Share of Pd replaced by Ag as a route to a target lattice parameter a in HfAlPd (half-Heusler)

At which share of Pd replaced by Ag does the lattice parameter a of HfAlPd (half-Heusler) reach 6.230 Å, within 0.001 Å? Calculations with MACE-MPA-0 in MACE answer this. Runs could be performed at 0, 6.25, 12.5 and 25 % and at no other settings.

A first calculation at 6.25 % gives 6.212 Å. A second run at 25 % is needed, because the value is too low and one run does not reveal which way to move. It gives 6.229 Å. That result is within the tolerance, and no further runs were needed.